Calculations with r2SCAN, run in VASP, are used to find the strain along [100] under uniaxial stress at which SnPbTeSe (P4/mmm) has a density of 7.146 g/cm³ to within 0.008 g/cm³. Only the following settings can be calculated: -1.5, 0, +1.5 and +3 %.

First run: 7.041 g/cm³ at +3 %. The value so far is too low. Since stretching a crystal usually lowers its density, the next setting is +1.5 %, which gives 7.080 g/cm³. By a linear estimate the target lies at about −1.0 %. The nearest setting is −1.5 %, and it returns 7.162 g/cm³. The results at −1.5 % and +1.5 % lie either side of the target, so 0 % comes next. It returns 7.120 g/cm³. No setting meets the target. −1.5 % and 0 % are neighbours, and 7.146 g/cm³ lies between their results, but neither is within the tolerance. The closest is −1.5 %, at 7.162 g/cm³. A straight line between the two reaches 7.146 g/cm³ at about −0.9 %.